**Search over biaxial strain in the (001) plane for a target density of CoNiSi2 (Pmc2_1)**

Using VASP with PBEsol, we change the biaxial strain in the (001) plane for CoNiSi2 (Pmc2_1) until its density lies within 0.01 g/cm³ of 6.15 g/cm³. You can run the calculation at -1, -0.5, 0, +0.5 and +1 %, but at no other setting.

We start at 0 % and obtain 6.23 g/cm³.

So far the result is too high, and stretching a crystal usually lowers its density. The search therefore moves to +1 % and obtains 6.16 g/cm³.

The result is close enough to 6.15 g/cm³, and the search ends here.